## Band gap of CdF2 (fluorite) as a function of thickness of a film with (111) faces

The aim here is to find the thickness of a film with (111) faces at which CdF2 (fluorite) has a band gap of 5.895 eV, within 0.005 eV. The band gap was calculated with PBE0@PBE in GPAW. Before these calculations, the structures were relaxed with a different method, PBE. Only the settings 9.5, 12.7, 15.9 and 19 Å are accessible in these calculations.

We started at 12.7 Å, which gives 5.851 eV. Because the value is too low and one run gives no direction, we made a second run at 19 Å. This yields 5.792 eV. Since the last step went the wrong way, the next setting is 9.5 Å, on the opposite side, giving 5.896 eV. This value is close enough to the target of 5.895 eV, and no further runs are needed.